# Matching a target mean nearest-neighbour distance across crystals of three elements

The goal is a mean nearest-neighbour distance of 2.579 Å, within 0.030 Å, among 14 crystals of three elements. We calculate candidates one by one with SG4 in VASP. For each candidate we already know the mean atomic mass, as listed below.

| candidate | mean atomic mass (u) |
|---|---|
| VGaO2 (R-3m) | 38.17 |
| CoCuO2 (R-3m) | 38.62 |
| TaNb3B4 (Pm-3m) | 62.86 |
| CaGeO3 (cubic perovskite) | 32.14 |
| Al6AsN5 (P31m) | 25.57 |
| Ga2SbAs (R3m) | 84.03 |
| NbCo2Rh (P4/mmm) | 78.42 |
| BaPbO3 (cubic perovskite) | 78.51 |
| In2Ni2Au (P3m1) | 108.80 |
| Mg2GeO4 (I-42d) | 26.46 |
| ScHfN2 (R-3m) | 62.87 |
| ScCuSe2 (I-42d) | 66.61 |
| TiSnO4 (I-4m2) | 38.43 |
| MgGa2O4 (spinel) | 32.54 |

We choose candidates using a trend from earlier results for crystals of three elements: where the mean atomic mass is higher, the mean nearest-neighbour distance is mostly larger.

For VGaO2, the first candidate, we get 2.001 Å. Since the value is too low, we try BaPbO3, which has a higher mean atomic mass (78.51 u). It gives 2.320 Å. The value falls short, and In2Ni2Au (mean atomic mass 108.80 u, which is higher) comes next, giving 2.561 Å. That makes this crystal the one we want, and we stop here.